Matching a required mean nearest-neighbour distance within a set of crystals of three elements

Our goal is a crystal with a mean nearest-neighbour distance of 2.487 Å, allowing 0.030 Å either way. There are 13 crystals of three elements to choose from, and each calculation, done with PBEsol in Quantum ESPRESSO, covers one of them.

For every candidate the mean atomic mass is already known. Here it is:

```
candidate              mean atomic mass (u)
Ti2NbN3 (I4/mmm)                       38.4
Be2TeS (P-4m2)                         44.4
Al4SbAs3 (P-43m)                       56.8
CaMoN2 (P6_3/mmc)                      41.0
NbCoPb (half-Heusler)                 119.7
SrCN2 (R-3m)                           31.9
In5Sb4P (R3m)                         109.2
Cd3Hg2Se5 (I-4m2)                     113.3
ZrTiO4 (Pmn2_1)                        33.8
K2PtBr4 (P4/mmm)                       84.7
Ti3Nb2N5 (I4/mmm)                      39.9
Zr5CN4 (R-3m)                          52.4
YPt3B (R-3m)                          137.0
```

Among crystals of three elements, a higher mean atomic mass has mostly gone with a larger mean nearest-neighbour distance in earlier results, which tells us where to look.

Starting with Zr5CN4, we get 2.280 Å. Being below the target, the result points to a higher mean atomic mass. For K2PtBr4 (mean atomic mass 84.7 u), the calculation gave 2.699 Å. A straight line through the last two results puts the target at a mean atomic mass of about 68.4 u. Of the remaining candidates, Al4SbAs3 comes nearest (56.8 u), and it gives 2.497 Å. So this crystal is the one we were looking for.